### Tuning the mean nearest-neighbour distance of NiS (rock salt) by strain along [111] under uniaxial stress

For NiS (rock salt), the strain along [111] under uniaxial stress is adjusted until the calculated mean nearest-neighbour distance lies within 0.001 Å of 2.372 Å. All runs use PET-OMat-S in UPET 0.3.1. The set of permitted settings is restricted to 0, +1.5, +3 and +4.5 %.

The search begins at 0 %, where the value obtained is 2.363 Å. It is known that stretching a crystal usually moves its atoms apart. With the present value too low, the next run uses +3 % and gives 2.368 Å. A straight line through the last two runs reaches the target at about +5.4 %. The nearest available setting is +4.5 %, which gives 2.372 Å. This meets the target: at +4.5 % the value is 2.372 Å.

The following table lists each run described above, in the order performed.

| strain (%) | mean nearest-neighbour distance (Å) |
|---|---|
| 0 | 2.363 |
| 3 | 2.368 |
| 4.5 | 2.372 |